### Search over pressure for a chosen band gap of WMoS4 (P-6m2)

Target: a band gap of 0.518 eV for WMoS4 (P-6m2), within 0.020 eV. Calculations with BLYP in SIESTA search over pressure. All crystal structures had first been relaxed with PBE+D3(BJ). The search is limited to runs at 0, 2, 4 and 6 GPa.

Run one: 0 GPa, with 0.838 eV.

The first run used the extreme setting and gave a value that is too high, so only settings on one side remain. The next is 2 GPa, which gives 0.713 eV.

The last two runs, joined by a straight line, point to about 5.1 GPa. 6 GPa is the closest available and gives 0.530 eV.

This is within tolerance of the target, 0.518 eV, and the search ends after three runs.